The question is which biaxial strain in the (0001) plane gives WMoSe4 (P-6m2) a mean nearest-neighbour distance of 2.5298 Å, within a tolerance of 0.0010 Å. Each step is a calculation with PBE+D3(BJ), carried out in GPAW 26.7.0. Because runs can only be performed at -1.2, 0, +1.2 and +2.4 %, the question comes down to choosing among these settings.

At +2.4 %, the opening run comes out at 2.5456 Å. It is known that stretching a crystal usually moves its atoms apart. Since the value found so far is too high, the search shifts accordingly to 0 %, where the result is 2.5297 Å. That falls inside the tolerance, which brings the search to a close. Judging by interpolation between the runs, exactly 2.5298 Å lies at around +0.02 %.